This entry records a search for the share of In replaced by Ga that brings the volume per atom of InAs (zinc blende) to 26.1 Å³, with a tolerance of 0.3 Å³. Each run uses LDA in VASP 6.6.1. Results can only be obtained for 0, 25, 50, 75 and 100 %.

At 50 %, the first calculation gives 24.7 Å³.

This lies below the target. To establish the direction, a second run is carried out at 100 %, which gives 22.1 Å³.

On a linear estimate from the two latest runs, the target lies near 23 %. The nearest setting is 25 %, giving 26.1 Å³.

The target is met at 25 %, where the value is 26.1 Å³. The search took three runs.

Below is the full set of runs, listed in the order performed.

| share replaced (%) | volume per atom (Å³) |
|---|---|
| 50 | 24.7 |
| 100 | 22.1 |
| 25 | 26.1 |